Problem: which of 12 crystals that contain cadmium has a minimum direct gap of 2.523 eV, to within 0.200 eV? We calculate the minimum direct gap with G0W0@PBE in ABINIT, one candidate at a time. Each crystal structure was first relaxed with PBEsol, and the calculations started from these geometries.

The table lists the mean atomic mass of the candidates, which is known in advance.

| candidate | structure | mean atomic mass (u) |
|---|---|---|
| MgCd2SeS2 | P3m1 | 65 |
| MgCdTe2 | P-4m2 | 98 |
| CdF2 | fluorite | 50 |
| CsCdCl3 | cubic perovskite | 70 |
| Cd2SeS | P-4m2 | 84 |
| Zn2CdSe2S | P3m1 | 72 |
| MgCd2Te2Se | P3m1 | 97 |
| CdS | rock salt | 72 |
| CsKCdSe2 | P-4m2 | 88 |
| RbCdF3 | cubic perovskite | 51 |
| CdZnS2 | P-4m2 | 60 |
| ZnCdF4 | Cmmm | 42 |

For crystals that contain cadmium, earlier results suggest a simple rule: a higher mean atomic mass usually means a smaller minimum direct gap. We let this rule steer the search.

The first calculation, for Zn2CdSe2S, gives 1.946 eV. With the value too low, the next choice is MgCd2SeS2, which has a lower mean atomic mass of 65 u and gives 1.946 eV. The result is below target, so RbCdF3, with a lower mean atomic mass of 51 u, is next. It gives 7.859 eV. From the last two results, a linear estimate gives a mean atomic mass of about 64 u. Among the crystals not yet calculated, CdZnS2 is closest with 60 u. Its result is 2.522 eV. This crystal matches the target of 2.523 eV, and the search ends after four runs.